A target effective electron mass among crystals that contain tantalum

The question is which of 11 crystals that contain tantalum has an effective electron mass of 0.7 mₑ to within 0.1 mₑ. The effective electron mass is obtained candidate by candidate from PBEsol calculations in VASP. The following table gives the band gap of every candidate, as found in earlier calculations.

| candidate | structure | band gap (eV) |
|---|---|---|
| TaNbAg2O6 | C2 | 1.467 |
| Na2Ta4O11 | R-3c | 3.505 |
| K3TaO8 | I-42m | 3.159 |
| NaTaO3 | P4/mbm | 2.257 |
| NaLiTa2O6 | Amm2 | 2.473 |
| YTaSi2O8 | I-4m2 | 3.440 |
| SrLi2TaNbO7 | P4/nmm | 1.577 |
| TaAlO4 | C2/m | 4.092 |
| Mg2TaMoO6 | R3 | 0.587 |
| TaNbAl2O8 | C2 | 2.772 |
| MgTaNbO6 | P4_2nm | 2.499 |

For crystals that contain tantalum, earlier results indicate that the band gap and the effective electron mass mostly rise together, with a larger band gap going with a larger effective electron mass. We let this guide the search.

The search starts with MgTaNbO6, for which the result is 1.7 mₑ.

The value is too high. A smaller band gap should help, so we take TaNbAg2O6, whose band gap is 1.467 eV, and obtain 0.7 mₑ.

We have therefore found the crystal in question and can stop here.